Finding the strain along [001] under uniaxial stress that gives SnSe (rock salt) the transverse strain we want

Our goal here is a transverse strain of 0.11 % for SnSe (rock salt), within 0.01 %. We vary the strain along [001] under uniaxial stress and calculate each setting with PBEsol in the unnamed code. The runs are limited to -1.5, -0.75, +0.75 and +1.5 %, and nothing in between.

We begin with -0.75 %, which gives 0.05 %. Right now we are too low. Here the physics helps: a crystal that is stretched in one direction usually shrinks across it. That points us to -1.5 %, which gives 0.11 %. That falls inside the tolerance around the target, and we are done after two runs.